## Finding the strain along [110] under uniaxial stress that gives CdSiP2 (I-42d) a target minimum direct gap

Which strain along [110] under uniaxial stress gives CdSiP2 (I-42d) a minimum direct gap of 2.092 eV, to within 0.004 eV? Runs with G0W0@r2SCAN in VASP settle the question. You start from structures that were already relaxed with HSE06. For this task, you pick your runs from -2.4, -1.6, -0.8 and 0 % and from nothing else.

Run one uses 0 % and returns 2.029 eV.

Since the first run sits at an end of the available range and falls short of the target, the search continues on the one side that is left. The next run uses -1.6 % and gives 2.094 eV.

This lies within the tolerance, so the search stops.